The search for a given Fermi velocity among crystals that contain hafnium

This section searches 14 crystals that contain hafnium for one whose Fermi velocity equals 6.9 ×10⁵ m/s, allowing a deviation of 0.3 ×10⁵ m/s. Each candidate is calculated separately in VASP with SCAN.

For each candidate, the volume per atom has been determined in previous calculations, as summarised in the table below.

<table>
<tr><th>candidate</th><th>structure</th><th>volume per atom (Å³)</th></tr>
<tr><td>HfN</td><td>rock salt</td><td>11.35</td></tr>
<tr><td>HfSi2</td><td>fluorite</td><td>19.91</td></tr>
<tr><td>HfTiGe2</td><td>R-3m</td><td>18.09</td></tr>
<tr><td>HfCu</td><td>WC type</td><td>16.82</td></tr>
<tr><td>HfRh3</td><td>Cu3Au type</td><td>14.66</td></tr>
<tr><td>HfTiN2</td><td>P4/mmm</td><td>10.53</td></tr>
<tr><td>ZrHfSi2</td><td>P4/mmm</td><td>19.11</td></tr>
<tr><td>Hf2Co</td><td>antifluorite</td><td>18.70</td></tr>
<tr><td>HfNbCN</td><td>P4/mmm</td><td>11.31</td></tr>
<tr><td>HfSi2</td><td>P6/mmm</td><td>15.90</td></tr>
<tr><td>ZrHfN2</td><td>P4/mmm</td><td>11.68</td></tr>
<tr><td>HfPd</td><td>CsCl type</td><td>17.59</td></tr>
<tr><td>HfCo</td><td>CsCl type</td><td>15.56</td></tr>
<tr><td>HfSnSO</td><td>P3m1</td><td>18.74</td></tr>
</table>

Among crystals that contain hafnium, a larger volume per atom has generally been found to accompany a lower Fermi velocity in earlier results. The selection of candidates is guided accordingly.

For HfSnSO, the first crystal considered, the Fermi velocity comes out as 3.5 ×10⁵ m/s.

This value is too low, so a crystal with a smaller volume per atom is considered next: HfRh3, whose volume per atom is 14.66 Å³. It gives 4.8 ×10⁵ m/s.

The result is below the target, which points to a crystal with a smaller volume per atom. For ZrHfN2, with a volume per atom of 11.68 Å³, the value obtained is 10.7 ×10⁵ m/s.

Judging from the results and the rule that guided the search, the wanted crystal should have a volume per atom between 11.68 Å³ and 14.66 Å³. Since no untried candidate falls in this range, the search stops at this point. In all, three runs were made. The closest was HfRh3, at 4.8 ×10⁵ m/s, compared with a target of 6.9 ×10⁵ m/s.